Which of these 15 crystals of space group Imma has a volume per atom of 22.039 Å³, within 0.700 Å³? We'll check them one by one, using PET-MAD-S 1.6 in UPET. First, the mean atomic mass. We already have it for all of them:

| candidate | mean atomic mass (u) |
|---|---|
| ZrSnSe4 | 88 |
| HfSnTe2S2 | 103 |
| Si2Ge | 43 |
| SrSnSe2 | 91 |
| AlCuAg | 66 |
| ScAlGaInN4 | 39 |
| MgSnO2 | 44 |
| BaSrCl2F2 | 56 |
| SrCaF4 | 34 |
| ZrHfIn2N4 | 69 |
| TaOs | 186 |
| PdPbS2 | 94 |
| Sc2AlInN4 | 36 |
| PtMoS4 | 70 |
| BaCaCl2F2 | 48 |

For crystals of space group Imma, a higher mean atomic mass mostly goes with a larger volume per atom. That is what earlier results show. So it guides our choice.

First candidate: ZrSnSe4. Result: 27.029 Å³.

Above target. Next is BaCaCl2F2, whose mean atomic mass is lower, at 48 u. We get 20.867 Å³.

From the last two points, a straight line gives a mean atomic mass of roughly 56 u. BaSrCl2F2 is closest among the rest, at 56 u. We get 21.755 Å³.

That matches 22.039 Å³. This is the one. It took three runs.